**Setting the volume per atom of Si7Ge5 (P3m1) by biaxial strain in the (10-10) plane**

Calculations with PET-OMat-S in UPET 0.3.1 were run to find the biaxial strain in the (10-10) plane that brings the volume per atom of Si7Ge5 (P3m1) to 21.48 Å³, within 0.03 Å³. Calculations can only be run at -1.5, -1, -0.5 and 0 %.

Starting at 0 %, the calculation yields 21.71 Å³.

Because stretching a crystal usually gives it more volume, a value that is too high calls for a move toward -1 %. The run there gives 21.38 Å³.

According to a straight line through the last two runs, about -0.70 % should meet the target. The run at -0.5 %, the closest setting, gives 21.54 Å³.

Neither -1 % nor -0.5 % comes within the tolerance, although their results enclose 21.48 Å³ and no setting lies between them. Of the two, -0.5 % is closer, with 21.54 Å³. Interpolating linearly gives about -0.69 % as the point where 21.48 Å³ would be reached.

For reference, the complete set of runs is tabulated here in chronological order.

<table>
<tr><th>strain (%)</th><th>volume per atom (Å³)</th></tr>
<tr><td>0</td><td>21.71</td></tr>
<tr><td>-1</td><td>21.38</td></tr>
<tr><td>-0.5</td><td>21.54</td></tr>
</table>